### Locating the pressure at which Ga2O3 (C2/m) attains a given band gap

The pressure at which the band gap of Ga2O3 (C2/m) attains 2.75 eV, within 0.01 eV, was located by means of r2SCAN calculations in VASP 6.6.1. All calculations were carried out on structures relaxed beforehand with PBE. Runs are available at 0, 1.5, 3 and 6 GPa and at no other settings.

The search started at 0 GPa, where the value obtained was 2.60 eV. An extreme setting was used for the first run, and its value fell short of the target. The remaining candidates therefore all lay to one side of it. Moving to 1.5 GPa gave 2.67 eV. From a linear estimate through the last two runs, the target should be reached at roughly 3.2 GPa. At 3 GPa, the closest accessible setting, the value was 2.75 eV. With this value inside the tolerance, the search was concluded.